**Crystals that contain copper screened for formation energy**

The task is to find which of 14 crystals that contain copper has a formation energy of -0.6378 eV/atom, within 0.0400 eV/atom. The formation energy is calculated for one candidate at a time with PBEsol in SIESTA 5.4.2.

Values of mean nearest-neighbour distance for each candidate, from earlier calculations, are listed below.

| candidate | mean nearest-neighbour distance (Å) |
|---|---|
| CuF (I4/mmm) | 2.15 |
| CuAuSn2 (P3m1) | 2.65 |
| CaCu2P2 (I4/mmm) | 2.47 |
| ZnCuS4 (P2_1/c) | 2.19 |
| CuSn2 (fluorite) | 2.76 |
| Cu5AuSn4Bi2 (Cm) | 2.64 |
| Y2CuO4 (I4/mmm) | 2.10 |
| CuAgSn8 (C222) | 2.79 |
| Nb2AlCu (Pmmm) | 2.71 |
| TaAl7CuW2 (Cm) | 2.63 |
| CoNiCu2 (Pmmm) | 2.45 |
| InCuTeS (R3m) | 2.43 |
| Cu3Ag3Sn2 (Pmm2) | 2.74 |
| SrCuAgGe2 (I-4m2) | 2.69 |

For crystals that contain copper, earlier results indicate that a larger mean nearest-neighbour distance mostly goes with a higher formation energy. The next candidate is chosen on this basis.

1. First run: CuAuSn2, with a formation energy of -0.0841 eV/atom.
2. Since the value is above the target, CaCu2P2 is chosen next for its smaller mean nearest-neighbour distance of 2.47 Å. It yields -0.6290 eV/atom.

The result matches the target, which identifies this crystal as the one sought and ends the search.